For InAgO2 (R-3m), find the biaxial strain in the (0001) plane that gives a density of 6.78 g/cm³, to within 0.01 g/cm³. You compute each setting with CHGNet 0.3.0 in the chgnet package. For this task, you pick your runs from -0.5, 0, +0.5 and +1 % and from nothing else.

At 0 %, the first calculation yields 6.83 g/cm³.

So far the result is too high. We know that stretching a crystal usually lowers its density. This tells us which side to search, and the next run uses +0.5 %, which gives 6.78 g/cm³. The value is within the tolerance, and the search ends after two runs.